Goal: find the pressure that gives MnCd2Rh (Heusler) a Fermi velocity of 4.386 ×10⁵ m/s, to within 0.008 ×10⁵ m/s. Method: LDA (VWN) in FLEUR. These calculations start from structures relaxed with PBE. The available settings are 0, 1.5, 3, 4.5 and 6 GPa. No other values can be run.

We start at 0 GPa. The result is 4.349 ×10⁵ m/s. As the first run was made at an end of the range and fell short, there is just one direction left to explore. Trying 1.5 GPa gives 4.384 ×10⁵ m/s. The tolerance is met, and no further run is needed.